The aim is to find, among 9 films with (10-10) faces, a crystal whose surface energy is 0.576 J/m² within 0.070 J/m². We calculate one candidate after another, using PBE in GPAW. For each candidate, the mean nearest-neighbour distance is available from previous calculations and is listed below.

| candidate | crystal structure | film | mean nearest-neighbour distance (Å) |
|---|---|---|---|
| CoRh(10-10) | R-3m | 4.6 Å | 2.462 |
| NbC(10-10) | P6_3/mmc | 9.6 Å | 2.111 |
| InSb(10-10) | wurtzite | 4.0 Å | 2.842 |
| AlGa(10-10) | R-3m | 5.0 Å | 2.648 |
| PbS(10-10) | P6_3mc | 14.2 Å | 2.812 |
| CaMgS2(10-10) | R-3m | 4.5 Å | 2.571 |
| Ni2Ge3(10-10) | P-3m1 | 7.0 Å | 2.344 |
| MnFeTe2(10-10) | P-3m1 | 10.8 Å | 2.602 |
| CuSe(10-10) | NiAs type | 13.4 Å | 2.561 |

Earlier results for films with (10-10) faces show that those with a larger mean nearest-neighbour distance mostly have a lower surface energy, and we use this to guide the choice.

For the first candidate, CoRh(10-10), the calculation gives 2.149 J/m². The result is above the target, so we pick a crystal with a larger mean nearest-neighbour distance. InSb(10-10), at 2.842 Å, gives 0.278 J/m². Drawing a straight line through the last two points, we expect the target at a mean nearest-neighbour distance of roughly 2.781 Å. PbS(10-10), with 2.812 Å, is nearest among those left. Its result is 0.270 J/m². The result for PbS(10-10) moved away from the target, against the rule of thumb, so the mean nearest-neighbour distance is not all that counts. We carry on with the search. To bring the result up, we choose AlGa(10-10), whose mean nearest-neighbour distance is smaller at 2.648 Å. The calculation gives 0.572 J/m². This is the crystal we were looking for, and the search ends here.